### Screening crystals that contain barium by longitudinal speed of sound

Of 12 crystals that contain barium, I want the one whose longitudinal speed of sound is 6.163 km/s, within 0.100 km/s. Calculations with PBE in SIESTA are done for one candidate at a time.

Earlier calculations provide the mean nearest-neighbour distance for all candidates, listed here.

| candidate | structure | mean nearest-neighbour distance (Å) |
|---|---|---|
| BaO2 | I4/mmm | 1.92 |
| BaI2 | fluorite | 3.61 |
| Ba2TaSnO6 | Fm-3m | 2.23 |
| BaLi5 | P6/mmm | 3.15 |
| BaTaO3 | cubic perovskite | 2.23 |
| Ba2ScNbO6 | Fm-3m | 2.21 |
| Ba2LuNbO6 | Fm-3m | 2.23 |
| Ba2TaAlO6 | Fm-3m | 2.17 |
| Ba2LaNbO6 | Fm-3m | 2.26 |
| BaSnO3 | cubic perovskite | 2.28 |
| BaRuO3 | cubic perovskite | 2.19 |
| BaSnS2 | R-3m | 3.07 |

For crystals that contain barium, earlier results suggest that a larger mean nearest-neighbour distance mostly goes with a lower longitudinal speed of sound, and the choice of candidates follows this. I start with BaSnS2, which gives 4.262 km/s. Below target. The next choice is BaSnO3, with a smaller mean nearest-neighbour distance of 2.28 Å, giving 6.096 km/s. So this is the crystal that fits the target of 6.163 km/s. The search ends after two runs.